## Identifying a crystal with the required density from among crystals that contain oxygen

We require a crystal, from 14 crystals that contain oxygen, whose density is 4.515 g/cm³ (tolerance 0.200 g/cm³). Each candidate is calculated in turn with Quantum ESPRESSO 7.5 at the LDA level.

Each candidate's mean atomic mass is known in advance, as shown here.

| candidate | structure | mean atomic mass (u) |
|---|---|---|
| K2CdSe2O6 | R-3m | 40.4 |
| LaTaO4 | P-4m2 | 64.0 |
| SnPbO3 | P4mm | 74.8 |
| AsNO | I2_12_12_1 | 35.0 |
| Mg4CdHgO6 | P2/m | 42.2 |
| HfGeO4 | I4_1/a | 52.5 |
| SrLaAlO4 | I4mm | 45.4 |
| CsLaO2 | P4mm | 76.0 |
| BaHf2PbO6 | P4/mmm | 79.8 |
| La2Ag2Ge3O10 | I4/mmm | 51.3 |
| MgO | P4/mmm | 20.2 |
| Ca2MgCdSi4O12 | C2 | 26.1 |
| InCu3Rh2O6 | C2/m | 50.6 |
| In3AgO2 | R-3m | 80.7 |

The selection draws on earlier results for crystals that contain oxygen, in which a higher mean atomic mass has mostly been accompanied by a higher density.

The first candidate is CsLaO2, with a density of 6.164 g/cm³.

Being too high, this points towards a lower mean atomic mass. The candidate LaTaO4, with a mean atomic mass of 64.0 u, gives 8.857 g/cm³.

LaTaO4 went the wrong way, against the expected trend. Evidently the mean atomic mass does not decide the matter alone. Since the value is too high, the search moves to a lower mean atomic mass and takes Ca2MgCdSi4O12 (26.1 u), which yields 3.875 g/cm³.

From the last two results, a linear estimate puts the target at a mean atomic mass of roughly 31.0 u. Among those left, AsNO is nearest with 35.0 u. It yielded 3.975 g/cm³.

This is below the target, so a crystal with a higher mean atomic mass was chosen next: Mg4CdHgO6, whose mean atomic mass is 42.2 u. It gives 6.733 g/cm³.

The last two results, joined by a straight line, point to a mean atomic mass of about 36.4 u. K2CdSe2O6, with 40.4 u, is the closest remaining candidate and gives 4.435 g/cm³.

This is the crystal sought, and the search ends after six runs.